We look for a crystal among 14 crystals that contain indium whose band gap is 0.91 eV, to within 0.10 eV. Candidates are calculated one by one with HSE06@PBE in GPAW. The structures used here are not relaxed with the same method. They were relaxed earlier with PBE.

The following table lists the known mean atomic mass of each candidate.

| candidate | structure | mean atomic mass (u) |
|---|---|---|
| Al3GaIn2P3N3 | Cm | 43 |
| AlGaIn2As2P2 | Cm | 67 |
| AlInO3 | Cm | 38 |
| Y3Al2InN6 | P3m1 | 43 |
| Ga5InP6 | Cm | 54 |
| AlInO3 | I4/mcm | 38 |
| Al2GaInSb4 | Pm | 91 |
| Zn2Al2GaInO8 | C2/m | 36 |
| Cs4In3TlI8 | P-3m1 | 131 |
| BaSrIn2O5 | Cm | 59 |
| GaInAsP | Pc | 73 |
| AlGaIn2N4 | P222_1 | 48 |
| YGaInN3 | Imm2 | 53 |
| Ga5InN6 | R3 | 46 |

Among crystals that contain indium, a higher mean atomic mass has mostly gone with a smaller band gap in earlier results. We use this to pick the next candidate. The first candidate is BaSrIn2O5, whose band gap comes out at 2.15 eV. The result lies above the target, so the search moves to a higher mean atomic mass. Al2GaInSb4, at 91 u, gives 0.63 eV. The value lies below the target. The next candidate, GaInAsP, has a lower mean atomic mass of 73 u and yields 0.93 eV. This is the crystal we were looking for, and the search ends here.